**Finding the share of S replaced by Te that gives BaS (rock salt) a chosen refractive index**

We look for the share of S replaced by Te that brings the refractive index of BaS (rock salt) to 2.51, allowing a tolerance of 0.01. The calculations use PBEsol in VASP. Since calculations could be done at 0, 25, 50, 75 and 100 % only, the question must be answered among these values.

The first run, at 50 %, gives 2.39. This is too low, and a single run does not tell us which way to move, so a second run is made at 25 %. It gives 2.32. A linear estimate based on the last two results gives about 93 %. The closest setting available is 100 %, and there the result is 2.50. This is within the tolerance, so the search ends here.

All of the calculations mentioned so far appear below, listed in the order in which they were run.

| share replaced (%) | long-wavelength refractive index |
|---|---|
| 50 | 2.39 |
| 25 | 2.32 |
| 100 | 2.50 |